Question: which of 10 crystals of space group C2 has a density of 7.88 g/cm³, within 0.10 g/cm³? The density is calculated for one candidate at a time with LDA in CP2K. The table gives the known mean atomic mass of each candidate.

```
candidate      mean atomic mass (u)
Sn4Pb6Te6Se3S                 137.6
Ge2CO6                         28.1
Al2Ga2GeSb2Te                  79.6
Ga2Cu2Se3S                     66.9
In4N3F3                        55.8
Ga2In4Sb3P3                    88.1
Si2CO6                         18.2
Sn2CO6                         38.4
TiO2                           26.6
Al3Ga2P5                       37.5
```

Guide for the search: in crystals of space group C2, earlier results pair a higher mean atomic mass mostly with a higher density.

First run on Ge2CO6: 4.41 g/cm³. Since the value is below the target, Ga2In4Sb3P3 follows, with its higher mean atomic mass of 88.1 u. It gives 5.43 g/cm³. A higher mean atomic mass should raise the result. Candidate Sn4Pb6Te6Se3S (137.6 u) gives 7.83 g/cm³. This crystal is the one sought. Search complete.